# Screening point defects in crystals that contain tungsten by change in volume per atom

The task is to find which of 14 point defects in crystals that contain tungsten has a change in volume per atom of 1.590 %, within 0.200 %. We calculate the change in volume per atom for one candidate at a time with PBE+D3(BJ) in VASP.

Here are the distances to the site's neighbours of the candidates, all from earlier calculations.

```
candidate   crystal structure                      defect  mean distance to neighbours (Å)
WMo3Te2Se6               P3m1   I-doped, cell of 36 atoms                           2.7531
W3MoSe5S3                P3m1   P-doped, cell of 36 atoms                           2.4049
W4Se5S3                  P3m1  Ta-doped, cell of 36 atoms                           2.5569
W4TeS7                   P3m1  Sc-doped, cell of 36 atoms                           2.5170
WMoS4                   P-6m2  Cl-doped, cell of 24 atoms                           2.5086
W3MoSe2S6                  Pm  Br-doped, cell of 24 atoms                           2.6566
WSeS                   P6_3mc   P-doped, cell of 24 atoms                           2.4122
WMoSe2S2                P-6m2  Re-doped, cell of 24 atoms                           2.3950
W4Se3S5                    Pm                     12.5% V                           2.3995
HfW3S8                  P-6m2  Nb-doped, cell of 36 atoms                           2.4602
WSnSeS3                  P3m1   P-doped, cell of 24 atoms                           2.4541
ZrW3S8                  P-6m2  Bi-doped, cell of 36 atoms                           2.8854
VW3S8                   P-6m2                    16.7% Bi                           2.7979
WMo3S8                   Imm2  Sb-doped, cell of 24 atoms                           2.5277
```

For point defects in crystals that contain tungsten, earlier results suggest that the distance to the site's neighbours and the change in volume per atom rise together: a larger distance to the site's neighbours mostly means a larger change in volume per atom. The choice of candidate follows this rule. The search begins with W4Se3S5 with 12.5% V. Its change in volume per atom is -0.790 %. We are below the target. The next crystal, Br-doped W3MoSe2S6, has a larger distance to the site's neighbours (2.6566 Å) and gives 1.430 %. With this result, the crystal we were after has been found.